The aim is to find the biaxial strain in the (001) plane at which ZrN (rock salt) has a phonon-limited resistivity at 300 K of 13.6 μΩ cm, to within 0.1 μΩ cm. Calculations were performed with r2SCAN using the unnamed plane-wave code. Calculations are available only at the following settings: -2.25, -1.5, -0.75 and 0 %.

Starting at −0.75 %, the value obtained is 13.8 μΩ cm. The result lies above the target. To establish the direction, a second calculation is performed at −1.5 %, which yields 13.2 μΩ cm. The closest result, 13.8 μΩ cm, was obtained with −0.75 %, but it is not within the tolerance. Neither is the result of the neighbouring setting. The two settings, −1.5 % and −0.75 %, give values on either side of 13.6 μΩ cm, and a linear estimate places the target at approximately −1.00 %.